Which of the crystals of space group P-6m2 has the wanted elastic constant C13

This search goes through 11 crystals of space group P-6m2 to find one whose elastic constant C13 is 141 GPa, within 4 GPa. Candidates are run one at a time with PET-MAD-S 1.6 in UPET.

Earlier calculations have already provided the volume per atom of these candidates. They are listed here.

```json
[
  {"candidate": "YZrHf2", "volume per atom (Å³)": 24.644},
  {"candidate": "TaNbGe2", "volume per atom (Å³)": 21.792},
  {"candidate": "Nb2Mo3N5", "volume per atom (Å³)": 10.415},
  {"candidate": "Hf2WMoN4", "volume per atom (Å³)": 10.610},
  {"candidate": "ScZn2Te3F", "volume per atom (Å³)": 21.397},
  {"candidate": "SrMgSi", "volume per atom (Å³)": 27.941},
  {"candidate": "HfGaN2F", "volume per atom (Å³)": 11.993},
  {"candidate": "LiY6Al", "volume per atom (Å³)": 27.803},
  {"candidate": "Na8Li3InPb4", "volume per atom (Å³)": 28.601},
  {"candidate": "HfAlN2F", "volume per atom (Å³)": 11.299},
  {"candidate": "HfInN2F", "volume per atom (Å³)": 13.928}
]
```

Earlier results for crystals of space group P-6m2 show that those with a larger volume per atom mostly have a lower elastic constant C13. This guides which candidate to try next.

1. The first candidate is Hf2WMoN4, and its elastic constant C13 comes out as 110 GPa.
2. Too low, so we choose a smaller volume per atom. The next candidate is Nb2Mo3N5 (10.415 Å³), which gives 138 GPa.

This is the crystal the search was looking for.